The question here is at which pressure the lattice parameter c of CdC6 (P6/mmm) comes to 6.22 Å, to within 0.07 Å. Calculations with PBE in VASP are used to find it. For this question, results are available only for 0, 1.5, 3 and 4.5 GPa.

We begin at 0 GPa, which gives 8.36 Å. We know that pressure usually shortens the lattice parameters. With the current value too high, this points to 1.5 GPa as the next setting, and the run there gives 6.87 Å. That step helped, though not enough, so we continue to 3 GPa. The result there is 6.41 Å. The last step went the right way but not far enough, so we go further, to 4.5 GPa. This gives 6.08 Å. Since the neighbouring settings 3 GPa and 4.5 GPa give results on either side of the target of 6.22 Å, and both fall outside the tolerance, the search cannot succeed with the settings available. The nearer result belongs to 4.5 GPa, at 6.08 Å. Linear interpolation between the two suggests a setting of about 3.9 GPa.